We have been determining, by calculation with G0W0@LDA in ABINIT 10.8.3, which strain along [001] under uniaxial stress gives KF (rock salt) a minimum direct gap of 10.203 eV to within 0.006 eV. Before these calculations, the crystal structures had been relaxed with PBEsol. Only the settings -2, -1, 0, +1 and +2 % were available for runs, and no values between them have been computed.

A first run at +1 % yielded 10.157 eV. That was lower than wanted, but one run could not show which way to go, so we probed at -1 % as well and found 10.224 eV.

Drawing a straight line through the two most recent results puts the target near -0.4 %. We therefore chose 0 %, which is as close as the settings allow, and found 10.204 eV. The result matches the target of 10.203 eV within the tolerance, and with three runs made the search was finished.